# Which of the crystals of three elements reaches the wanted longitudinal speed of sound?

This page follows a search among 14 crystals of three elements for a longitudinal speed of sound of 7.1 km/s, within 0.2 km/s. Each candidate gets its own PET-OMAD-S calculation in UPET 0.3.1. Earlier calculations give the volume per atom for every candidate, as the following table shows.

\begin{tabular}{lrr}
\hline
candidate & structure & volume per atom (Å³) \\
\hline
BaNaAl8 & Cmmm & 22.087 \\
La4PN3 & Pm-3m & 20.773 \\
In4SbP3 & P-43m & 27.504 \\
SrGa2Ir3 & P6/mmm & 17.366 \\
Al4Co3Ru & Im-3m & 11.778 \\
Ca2MgTe3 & P-3m1 & 29.187 \\
PdPt3As8 & R-3 & 17.926 \\
LiAlC & P6\_3/mmc & 11.800 \\
WSiAs & P4/nmm & 15.131 \\
BaAl2Ga2 & Cmm2 & 22.246 \\
KSbO3 & R-3 & 15.473 \\
AlHO2 & Pmn2\_1 & 7.011 \\
Y3Mg2Al & P-3m1 & 25.025 \\
CoSbS & P2\_13 & 15.918 \\
\hline
\end{tabular}

Earlier results for crystals of three elements show that those with a larger volume per atom mostly have a lower longitudinal speed of sound. We use this to guide the choice.

1. We start with KSbO3, which gives 5.0 km/s.
2. Since the value is too low, we try Al4Co3Ru, which has a smaller volume per atom (11.778 Å³). It gives 7.1 km/s.

The search therefore ends with this crystal as the one we are looking for.